For WS2 (R3m), the pressure is varied until the volume per atom is within 0.050 Å³ of 16.550 Å³. The runs use PBE+D3(BJ) in GPAW. The available settings are limited to 0, 1.5, 3 and 4.5 GPa.

Starting at 0 GPa, the result is 17.352 Å³. So far the result is too high. It is known that pressure lowers the volume per atom. This points to 3 GPa as the next setting, and it gives 16.548 Å³. The value falls inside the tolerance, which ends the search. Interpolated between the runs, the setting for exactly 16.550 Å³ is about 2.99 GPa.